In this example we ask at which biaxial strain in the (001) plane the band gap of Al4As3P (Cm) reaches 2.824 eV, within 0.010 eV. We answer the question with calculations using PBE0@PBE in GPAW. The geometry of each crystal was fixed in advance by a relaxation with PBEsol. The calculations can be carried out only at the following settings: -2.25, -1.5, -0.75 and 0 %.

To begin with, we try 0 %, and the result is 3.020 eV.

Since the first run sat at the edge of the available settings and its value was too high, the remaining settings all lie on one side. Of these, -1.5 % is tried next and gives 2.898 eV.

Assuming a straight line through the two most recent points, we expect the target at about -2.41 %. The run at -2.25 %, the nearest available setting, gives 2.819 eV.

This lies within the tolerance, and we stop the search at this point.